To find the share of S replaced by Se for which the effective electron mass of TaCu3S4 (P-43m) equals 1.06 mₑ within 0.01 mₑ, we run a series of rev-vdW-DF2 calculations in CP2K. Before these calculations, all structures were relaxed with r2SCAN. Runs can be carried out at 0, 25, 75 and 100 % but not in between or beyond these settings.

At 75 %, the starting point, the result is 1.10 mₑ. The value is above the target. One run alone cannot tell us the direction, so we try 25 % next and obtain 1.18 mₑ. The result went in the wrong direction. A run at 100 %, on the other side, gives 1.06 mₑ. This meets the tolerance, and the search ends here, having taken three runs in total.